The thickness of a hydrogen-capped film with (110) faces is varied until the electron affinity of SiGe (zinc blende) equals 3.37 eV to within 0.02 eV. Each run is a calculation with r2SCAN in VASP. Calculations are available only at the following settings: 5.9, 7.9, 9.8 and 11.8 Å.

A first calculation is carried out at 7.9 Å. It gives 3.22 eV. The result lies below the target. To establish which way the value moves, a further run is made at 5.9 Å. It yields 3.06 eV. The last step went in the wrong direction, so the next run is made on the other side, at 9.8 Å. It gives 3.32 eV. Moving in the same direction as before, the next run is made at 11.8 Å. It gives 3.37 eV. The deviation from 3.37 eV is within the tolerance. The search is therefore complete after four runs.